# Finding the biaxial strain in the (100) plane at which As4Se3S3 (Cm) reaches a target band gap

At what biaxial strain in the (100) plane is the band gap of As4Se3S3 (Cm) equal to 0.658 eV, within 0.009 eV? We answer with PBE+D3(BJ) runs in GPAW 26.7.0. The available settings are limited to -2.25, -1.5, -0.75 and 0 %.

The first run, at 0 %, gives 0.750 eV.

Too high already at the end setting: this leaves only the settings on one side. Trying -1.5 % next gives 0.658 eV. This matches 0.658 eV within the tolerance, which ends the search.